Locating the biaxial strain in the (001) plane at which Al2GaInN4 (Pm) attains a required minimum direct gap

We sought the biaxial strain in the (001) plane at which the minimum direct gap of Al2GaInN4 (Pm) reaches 1.648 eV, within 0.005 eV, using WC calculations in SIESTA. Structural relaxation had been carried out with PBE before the present calculations. Runs are available at -1, 0, +1 and +2 % and at no other settings.

The first run, at 0 %, gives 1.620 eV. This is too low, and since a single run does not indicate which direction to take, a second run was performed at +1 %. It gives 1.586 eV. The last two values, joined by a straight line, point to about −0.8 %. Since −1 % is the closest available setting, it was used next and gives 1.646 eV. With the target of 1.648 eV now matched within the tolerance, the search ends after three runs.

The table below lists all the calculations described above in the order in which they were carried out.

```json
[
  {"strain (%)": 0, "minimum direct gap (eV)": 1.620},
  {"strain (%)": 1, "minimum direct gap (eV)": 1.586},
  {"strain (%)": -1, "minimum direct gap (eV)": 1.646}
]
```